# Matching a target mean nearest-neighbour distance within a set of crystals that contain magnesium

The search covers 12 crystals that contain magnesium. Target: a mean nearest-neighbour distance of 2.7166 Å, within 0.0500 Å. Each run is one MACE-MPA-0 calculation in MACE for one candidate. For every candidate, we already know the mean atomic mass:

| candidate | structure | mean atomic mass (u) |
|---|---|---|
| MgIn | CsCl type | 69.6 |
| Mg2CdAu | Heusler | 89.5 |
| Mg3Zn2CdSe6 | P31m | 65.8 |
| MgGeSeC | R3m | 47.0 |
| Mg2Zr | cubic Laves | 46.6 |
| Mg7ZnS8 | P3m1 | 30.7 |
| MgZnSnO4 | Pmma | 38.9 |
| MgTa2SiO8 | P2 | 45.2 |
| LaMg2TaO6 | C2/m | 46.4 |
| MgCuSn2H6 | Amm2 | 33.1 |
| Sr2MgReO6 | Fm-3m | 48.2 |
| Mg2ZnCdS4 | Pm | 44.3 |

Earlier results for crystals that contain magnesium give a useful rule. A higher mean atomic mass mostly comes with a larger mean nearest-neighbour distance. So the mean atomic mass guides the choice.

We calculate MgTa2SiO8 first. It gives 1.8743 Å. This is too low. So the next crystal should have a higher mean atomic mass. We take MgIn, with mean atomic mass 69.6 u. It gives 3.1456 Å. From a straight line through the two most recent points, a mean atomic mass of about 61.4 u is expected to meet the target. Among those left, Mg3Zn2CdSe6 (65.8 u) is nearest, and its result is 2.5484 Å. The search ends here without a match. The results so far and the search rule place the wanted mean atomic mass between 65.8 u and 69.6 u. No untried candidate falls in that range. The closest result is that of Mg3Zn2CdSe6, at 2.5484 Å.